Search among crystals that contain oxygen for a target mean nearest-neighbour distance

The aim of this search is a mean nearest-neighbour distance of 2.078 Å within 0.010 Å among 11 crystals that contain oxygen. The mean nearest-neighbour distance of each candidate was calculated individually with MACE-MPA-0 in MACE.

The following table lists the mean atomic mass of each candidate, which was known before the search.

```
candidate          structure  mean atomic mass (u)
CsRb5Br2O2            I4/mmm                 75.21
YGaO3                   R-3c                 41.33
VCdO3                   Pnma                 42.27
CaGeO3      cubic perovskite                 32.14
TaPb2BiO6               Amm2                 90.03
AlInCu2O5           P6_3/mmc                 38.77
Al6C3O2                 R-3m                 20.90
BaCaZrHfO6               I-4                 54.31
MgHfO3                  Pnma                 50.16
MgZnO2                  C2/c                 30.42
LuYZr2O7                Imma                 50.76
```

To choose among the candidates, I relied on earlier results for crystals that contain oxygen: in these, the mean nearest-neighbour distance is mostly larger where the mean atomic mass is higher. The first candidate is LuYZr2O7, whose mean nearest-neighbour distance comes out as 2.148 Å. Since the result exceeds the target, the next candidate has a lower mean atomic mass. I took VCdO3 (42.27 u) and obtained 1.993 Å. The last two results, joined by a straight line, point to a mean atomic mass of about 46.93 u. Among those left, MgHfO3 is closest, at 50.16 u. It yields 2.068 Å. The search therefore ends here, with this crystal as the one sought.